At what pressure does SiC2N4 (Pn-3m) arrive at a volume per atom of 21.04 Å³, give or take 0.04 Å³? The search below answers this with PBEsol calculations in SIESTA 5.4.2. Runs are available at 0, 1, 2, 3 and 4 GPa and at no other settings.

Starting at 0 GPa, the calculation returns 21.82 Å³. So far the result is too high. Physics offers a guide here: pressure lowers the volume per atom. Following that hint, the next run uses 2 GPa and yields 21.41 Å³. On a linear estimate, the target lies at about 3.8 GPa. The nearest setting that can be used is 4 GPa, and it gives 21.04 Å³. That falls inside the tolerance, which brings the search to a close.